The biaxial strain in its plane is sought at which ZnSnSe2 (single layer) has a band gap of 1.12 eV (tolerance 0.03 eV). Runs are done with LDA in Quantum ESPRESSO 7.5. Structures used here come from an earlier relaxation with r2SCAN. Calculations are restricted to the settings 0, +1.2, +2.4 and +3.6 %.

Starting at 0 %, the result is 1.31 eV.

Setting +1.2 % was chosen next. The first run, at the end of the available range, had given a value above the target, which leaves only settings on one side. The run with +1.2 % gives 1.14 eV. The search ends here, since the result is close enough to the target. Total: two runs.